### Data on Ga2O3 (C2/m): thickness of a film with (001) faces and the resulting electron affinity

The electron affinity of Ga2O3 (C2/m) is to be brought to 5.338 eV, within 0.006 eV, by adjusting the thickness of a film with (001) faces. Each setting is calculated with r2SCAN using VASP. Calculations are available only at the following settings: 5.6, 11.3, 16.9 and 22.6 Å.

The first run, at 16.9 Å, gives 5.356 eV.

This is too high, and one run does not show which way to move, so a second run is made at 5.6 Å. It gives 5.051 eV.

The target lies between the results at 5.6 Å and 16.9 Å, so the next run is at 11.3 Å, between the two. It gives 5.340 eV.

As this falls within the tolerance, the search is complete.